**Ionisation energy of CdGeI6 (P312) as a function of number of layers**

The question is this. At what number of layers does the ionisation energy of CdGeI6 (P312) reach 6.258 eV, within 0.005 eV? We answer it with r2SCAN+D3(BJ) calculations in VASP 6.6.1. Before these calculations, each crystal structure had been relaxed with PBE+D3(BJ). The available settings are 1, 2, 3 and 4 layers. No others can be run.

We start at 2 layers. The result is 6.284 eV. The value is above the target. To find out which way to move, we add a run at 4 layers. This gives 6.242 eV. Somewhere between 2 layers and 4 layers the target is reached. The next run, at 3 layers, gives 6.256 eV. The result falls within the tolerance. No further runs are needed.

The table below lists every run described above, in the order in which they were made.

```
layers,ionisation energy (eV)
2,6.284
4,6.242
3,6.256
```